We search 10 crystals of space group P4/mmm that contain antimony for a volume per atom of 19.97 Å³, with a tolerance of 0.80 Å³. Candidates are calculated one by one using PBEsol in VASP.

The following table gives the known mean atomic mass for each candidate.

| candidate | mean atomic mass (u) |
|---|---|
| Sc6InB2Sb | 53 |
| Cs2AgSbBr6 | 97 |
| LuPb2SbO6 | 81 |
| La6AlSb | 123 |
| Cs2AgSbCl6 | 71 |
| Cs2CuSbBr6 | 93 |
| Sc2SbAs | 72 |
| Sc4In2SbAs | 76 |
| Cs2AgSbI6 | 126 |
| Li2NbSbO6 | 32 |

Within crystals of space group P4/mmm that contain antimony, earlier results show that the volume per atom is mostly larger when the mean atomic mass is higher. Candidates are chosen with this in mind. The search begins with Cs2AgSbBr6, which gives 34.52 Å³. This is too high, so the next candidate has a lower mean atomic mass: Sc6InB2Sb, with 53 u. It gives 19.59 Å³. This crystal is the one that was looked for, and the search ends.